### Which value of the biaxial strain in the (001) plane gives ZrHfO4 (Pmmn) the required band gap

In this exercise we ask at which biaxial strain in the (001) plane the band gap of ZrHfO4 (Pmmn) reaches 4.258 eV, within 0.007 eV. We answer it with PBEsol calculations in SIESTA 5.4.2. Only the settings -3, -2, -1 and 0 % are open to us, so we work with these.

The first run, at 0 %, gives 4.111 eV. We began at one end of the range and got a value below the target. The search can only continue in one direction now. Trying −1 % gives 4.173 eV. The last two runs define a straight line that meets the target at around −2.4 %. At −2 %, the closest setting, we get 4.214 eV. From the last two results, a straight line suggests about −3.1 %. So we try −3 %, the nearest available setting. The result is 4.257 eV. That is close enough to the target of 4.258 eV, and we can stop.